What thickness of a film with (010) faces brings the minimum direct gap of BaH2 (Pnma) to 3.39 eV, within 0.01 eV? This was settled by calculations with r2SCAN, using the unnamed code. The answer has to be looked for among 4.1, 6.2, 8.2 and 10.3 Å, since runs are possible at these settings only.

First, a run at 4.1 Å was made, giving 3.25 eV. Since the first run already used an extreme setting and its value came out too low, the search could only continue in one direction. The next run was made at 6.2 Å, which gave 3.31 eV.

The last step went the right way but not far enough, so 10.3 Å, further on, was run next. It gave 3.39 eV. The tolerance is met by this value, so the search was concluded.